Which of 10 crystals that contain iron had a minimum direct gap of 0.35 eV, within 0.05 eV? The minimum direct gap was calculated for one candidate at a time with PBE in SIESTA. The table below shows the volume per atom for every candidate, taken from earlier calculations.

| candidate | volume per atom (Å³) |
|---|---|
| BaSrFeH6 (F-43m) | 12.63 |
| BaZnFeH6 (F-43m) | 10.62 |
| BaCaFeH6 (F-43m) | 11.84 |
| BaCdFeH6 (F-43m) | 11.17 |
| Ca2FeH6 (Fm-3m) | 9.64 |
| FeSeS (Pmn2_1) | 15.28 |
| CaMgFeH6 (F-43m) | 8.50 |
| FeF2 (rutile) | 12.49 |
| FeAs2 (Pnnm) | 15.59 |
| Mg2FeH6 (Fm-3m) | 7.30 |

For crystals that contain iron, earlier results suggested that a larger volume per atom usually meant a smaller minimum direct gap, so the search followed that lead.

CaMgFeH6 was calculated first. Its minimum direct gap came to 1.56 eV. Too high, and the search moved to a larger volume per atom, choosing FeSeS (15.28 Å³), which gave 0.85 eV. The value was too high, pointing to a larger volume per atom. The next candidate, FeAs2 with 15.59 Å³, gave 0.38 eV. The match was close enough to 0.35 eV, and the search among the crystals ended with this one.